## GaIn5N6 (P3m1): dependence of the density on biaxial strain in the (11-20) plane

Target: a density of 6.33 g/cm³ (tolerance 0.02 g/cm³) for GaIn5N6 (P3m1), adjusted through the biaxial strain in the (11-20) plane. Method: PBE, SIESTA. The computed settings are restricted to -1.5, 0, +1.5 and +3 %.

The first run, at 0 %, gives 6.45 g/cm³.

It is known that stretching a crystal usually lowers its density. As the value so far is too high, the next run used +3 % and yielded 6.21 g/cm³.

A linear estimate based on the last two runs gives about +1.5 %. Of the available settings, +1.5 % is closest. It yields 6.33 g/cm³.

This value lies within the tolerance of the target, and the search stops here.